### Searching crystals of space group P4/mmm for a wanted value of density

Using PBEsol in the unnamed plane-wave code, we calculated the density of one candidate at a time, looking among 12 crystals of space group P4/mmm for a value of 8.010 g/cm³ within 0.300 g/cm³. The known mean atomic mass of each candidate is given below.

| candidate | mean atomic mass (u) |
|---|---|
| In2Rh | 111 |
| Nb3AlRu2 | 85 |
| Hf3TaN4 | 97 |
| Ta2Al5Ru | 75 |
| HfZn2Al | 84 |
| CoRu | 80 |
| TiAlW2 | 111 |
| La2TiAlS6 | 55 |
| InCuSn2 | 104 |
| NaLaSn2O6 | 50 |
| Ca2ZrTiO6 | 32 |
| FeSi2 | 37 |

For crystals of space group P4/mmm, earlier results indicated that a higher mean atomic mass mostly went with a higher density. We used this to choose among the candidates.

We began with HfZn2Al and obtained 8.799 g/cm³. The last value exceeded the target, so Ta2Al5Ru, with its lower mean atomic mass of 75 u, was calculated next, giving 8.052 g/cm³. The value was close enough to 8.010 g/cm³, and the search stopped with this crystal.